### Searching crystals of space group R3 for a wanted elastic constant C44

The task is to find, among 11 crystals of space group R3, a crystal whose elastic constant C44 is 23.4 GPa to within 3.0 GPa. The elastic constant C44 is computed with MACE-MPA-0+D3(BJ) in MACE, one crystal after another.

Earlier calculations give the formation energy of each candidate, as listed in the table below.

| candidate | formation energy (eV/atom) |
|---|---|
| AlIn3O6 | -2.1233 |
| LaGaIn2O6 | -2.3056 |
| YAl3O6 | -3.3123 |
| RbLiNb2O6 | -2.5812 |
| Y3GaO6 | -3.2775 |
| SnSb2O6 | -1.4571 |
| TiNiCl6 | -1.3709 |
| MgZnGe2O6 | -2.0871 |
| LaYScAlO6 | -3.6384 |
| Li2TiTeO6 | -2.2276 |
| LaScAl2O6 | -3.4874 |

In earlier work on crystals of space group R3, crystals with a higher formation energy mostly had a lower elastic constant C44. We rely on this trend, within crystals of space group R3, to pick the next candidate.

Our first candidate, TiNiCl6, gives 3.1 GPa.

As the value falls short of the target, the next candidate is chosen with a lower formation energy. This is AlIn3O6 (-2.1233 eV/atom), which yields 76.5 GPa.

From the last two results, a linear estimate gives a formation energy of about -1.5790 eV/atom. Among the crystals not yet calculated, SnSb2O6 is closest with -1.4571 eV/atom. Its result is 22.5 GPa.

We have found the crystal we were looking for, after three runs.